We have 13 crystals that contain oxygen and want the one whose refractive index is 1.87, give or take 0.03. Each candidate is calculated separately with LDA in Quantum ESPRESSO.

From earlier calculations we already know the band gap of each candidate:

| candidate | structure | band gap (eV) |
|---|---|---|
| Mg2TiSiO6 | R3 | 3.517 |
| TiO2 | Fd-3m | 3.356 |
| CaZrO3 | P3m1 | 3.584 |
| BeO | rock salt | 8.606 |
| BeO | P4_2/mnm | 7.524 |
| KNbO3 | P4mm | 1.579 |
| ZrO2 | P4_2/nmc | 3.951 |
| SiO2 | I4_1/amd | 6.485 |
| MgZnO2 | P-4m2 | 2.045 |
| Ba2CaWO6 | I4/m | 2.962 |
| BaTiO3 | P4mm | 1.817 |
| CsTaO3 | cubic perovskite | 1.765 |
| SiO2 | P4_2/mnm | 5.809 |

Among crystals that contain oxygen, a larger band gap has mostly gone together with a lower refractive index in earlier results, and we can use that to pick candidates. The calculation for BaTiO3, the first candidate, gives 2.53. We are above the target, so I chose BeO (P4_2/mnm), which has a larger band gap (7.524 eV). The calculation gives 1.74. Drawing a straight line through the last two points, the target sits near a band gap of 6.585 eV. The closest remaining crystal is SiO2 (I4_1/amd), at 6.485 eV, which gives 1.80. The linear estimate through the last two runs is a band gap near 5.273 eV. The best match left is SiO2 (P4_2/mnm), with 5.809 eV, giving 1.85. So this crystal is the one, found after four runs.